To find which of 10 crystals that contain beryllium has an effective hole mass of 0.24 mₑ, within 0.02 mₑ, we run r2SCAN calculations in VASP on one candidate at a time.

Earlier calculations give the minimum direct gap of each candidate:

| candidate | minimum direct gap (eV) |
|---|---|
| BaBe2P2 (I4/mmm) | 0.6 |
| MgBe3Ge4P8 (C2) | 1.4 |
| Be2Cd3Se4S (I-4m2) | 1.5 |
| NaBeBi (P6_3/mmc) | 1.2 |
| BeSe (wurtzite) | 4.6 |
| BeHg2PbTe4 (R3m) | 0.6 |
| Zn3Be2Se4S (R3m) | 2.6 |
| ZnBe2H6 (C222) | 6.1 |
| Be4CdS5 (R3m) | 2.3 |
| ZnBeSn2As4 (I-42m) | 0.6 |

Among crystals that contain beryllium, a larger minimum direct gap mostly goes with a larger effective hole mass, according to earlier results. This helps us choose.

We start with Be4CdS5. Its effective hole mass comes out as 0.75 mₑ.

The result is above the target, so we move to a smaller minimum direct gap. The crystal BeHg2PbTe4, at 0.6 eV, gives 0.24 mₑ.

This is the crystal we were looking for.